The question addressed here is what biaxial strain in the (0001) plane gives TaNbC2 (R-3m) a Fermi velocity of 7.349 ×10⁵ m/s, to within 0.030 ×10⁵ m/s. Each step is a calculation with PBEsol, carried out in Elk. Geometry relaxation was done separately with PBE, and the resulting structures were used as they stood. The available settings are limited to -3, -1.5, 0, +1.5 and +3 %.

The first run, at -1.5 %, gives 7.495 ×10⁵ m/s.

The value is above the target. With only one point the direction is unclear, so +1.5 % is tried next, giving 7.162 ×10⁵ m/s.

The last two runs, joined by a straight line, point to about -0.2 %. Taking the nearest available setting, 0 %, gives 7.337 ×10⁵ m/s.

The result falls within the tolerance, which completes the search.

All of the runs described above are given in the following table, in the order in which they were made.

```
strain (%)  mean Fermi velocity (×10⁵ m/s)
-1.5                                 7.495
1.5                                  7.162
0                                    7.337
```